Which pressure gives the density we want for GaSb3As4 (P3m1)

This search looks for the pressure at which the density of GaSb3As4 (P3m1) hits 5.335 g/cm³ to within 0.020 g/cm³, using PET-MAD-S 1.6 as implemented in UPET. Only 0, 1, 2 and 3 GPa are available as settings for a run.

At 2 GPa the result is 5.466 g/cm³. Our last value was too high, and since pressure raises the density, we know where to look next. The run at 0 GPa gives 5.193 g/cm³.

A straight line through the last two runs reaches the target at about 1.0 GPa. The nearest setting we can use is 1 GPa, and it gives 5.334 g/cm³. That meets the target of 5.335 g/cm³ within the tolerance, so no further runs are needed.